# Finding the share of Ag replaced by Au that sets the density of states near the Fermi level of YInAg4 (F-43m)

We look for the share of Ag replaced by Au at which YInAg4 (F-43m) has a density of states near the Fermi level of 0.23 states/eV per atom. A deviation of up to 0.01 states/eV per atom is accepted. Each run is a PBE calculation with CP2K. Structure relaxation was done separately, with LDA. Runs can be done at 0, 25, 50, 75 and 100 % and nowhere else. Any answer has to come from one of these settings.

Run 1 is at 50 % and gives 0.17 states/eV per atom. The result lies below the target. A second run at 75 % should show the direction. It gives 0.20 states/eV per atom.

A straight line through the last two points hits the target near 100 %. Running at 100 %, the closest setting, gives 0.23 states/eV per atom. This matches 0.23 states/eV per atom within the tolerance. No further runs are needed.